This entry documents a search for the pressure at which AgW3 (P2/m) attains a density of 16.836 g/cm³ (tolerance 0.030 g/cm³), using PBE in VASP 6.6.1. The search is restricted to the computed settings, namely 0, 2.5, 5 and 7.5 GPa.

The first run, at 0 GPa, gives 16.640 g/cm³. As pressure raises the density, and the value obtained so far was too low, the search continued with 5 GPa. The result was 16.984 g/cm³. On a straight line through the last two results, the target lies at approximately 2.8 GPa. At 2.5 GPa, the closest available setting, the value is 16.817 g/cm³. As the result falls within the tolerance, the search is complete.